The biaxial strain in the (001) plane is varied until the volume per atom of AlIn2BN4 (I-4) equals 11.220 Å³ to within 0.020 Å³. Each run is a calculation with PBE+D4 in the unnamed code. The set of admissible settings is restricted to -2, -1, 0, +1 and +2 %.

An initial calculation at 0 % yields 11.190 Å³. At this stage the result is too low. It is known that stretching a crystal usually gives it more volume. The search therefore moves to +1 %, where the calculated value is 11.271 Å³. No available setting reproduces 11.220 Å³ within the tolerance. The neighbouring settings 0 % and +1 % bracket the target, and the better of them, 0 %, gives 11.190 Å³. A straight line through both results reaches the target at approximately +0.4 %.